This search covers 13 crystals of space group I-4m2 that contain arsenic. The goal is an elastic constant C33 of 89 GPa within 3 GPa, and candidates are calculated one after another using r2SCAN in VASP 6.6.1. The table below lists the mean nearest-neighbour distance of each candidate, taken from earlier calculations.

<table>
<tr><th>candidate</th><th>mean nearest-neighbour distance (Å)</th></tr>
<tr><td>GaIn2AsP2</td><td>2.4923</td></tr>
<tr><td>Al3SbAs2</td><td>2.5093</td></tr>
<tr><td>Al3As2N</td><td>2.2135</td></tr>
<tr><td>In3As2N</td><td>2.4384</td></tr>
<tr><td>Ga3As2N</td><td>2.2472</td></tr>
<tr><td>AlIn4As5</td><td>2.5920</td></tr>
<tr><td>In3AsP2</td><td>2.5767</td></tr>
<tr><td>In2BAsP2</td><td>2.3472</td></tr>
<tr><td>Al3AsP2</td><td>2.3896</td></tr>
<tr><td>AlIn2As3</td><td>2.5562</td></tr>
<tr><td>Sc2AgAsSe2</td><td>2.6019</td></tr>
<tr><td>In2AgAsSe2</td><td>2.6343</td></tr>
<tr><td>Ga3SbAs2</td><td>2.5032</td></tr>
</table>

Among crystals of space group I-4m2 that contain arsenic, a larger mean nearest-neighbour distance has mostly gone with a lower elastic constant C33 in earlier results, and this guides which candidate to try next.

First up is In2BAsP2, with a calculated elastic constant C33 of 150 GPa.

Since the value is too high, the next choice is In2AgAsSe2, whose mean nearest-neighbour distance of 2.6343 Å is larger. It yields 68 GPa.

A straight line through the last two results suggests a mean nearest-neighbour distance near 2.5608 Å. AlIn2As3, at 2.5562 Å, is the nearest remaining candidate and yields 92 GPa.

This is close enough to the target, and the search among the candidates ends here after three runs.